For 14 crystals that contain aluminium, the formation energy is calculated with PBEsol in VASP, candidate by candidate, until one reaches −2.965 eV/atom within 0.050 eV/atom. Earlier calculations give the mean nearest-neighbour distance of each candidate, listed below.

```
candidate,mean nearest-neighbour distance (Å)
AlAgTe2 (P-4m2),2.672
LaYAl2Se6 (R32),2.588
Al4Ga3As2P5 (R3m),2.379
Al4AsP3 (Pm),2.378
LuAl2GaO6 (R3),1.924
Al2NiCu4Ag (R3m),2.479
Rb2AlInSe4 (I-42m),2.692
AlB3P4 (P-4m2),2.030
NbAl12 (Im-3),2.754
Sc2AlGaN4 (I-4),1.962
ZnAl7 (P4/mmm),2.821
Nb3Al3C5 (P6_3/mmc),2.083
Sc2Al2GaInN6 (P4mm),2.059
Al5In2Sb5P2 (Cm),2.548
```

Among crystals that contain aluminium, a larger mean nearest-neighbour distance mostly goes with a higher formation energy, according to earlier results. This guides the choice of candidates.

The first candidate is LaYAl2Se6, with a formation energy of −1.255 eV/atom.

Too high. The next candidate, Sc2AlGaN4, has a smaller mean nearest-neighbour distance of 1.962 Å and gives −1.322 eV/atom.

The result is too high, so the next candidate has a smaller mean nearest-neighbour distance: LuAl2GaO6, with 1.924 Å. It gives −2.946 eV/atom.

That is within the tolerance, which ends the search with this crystal.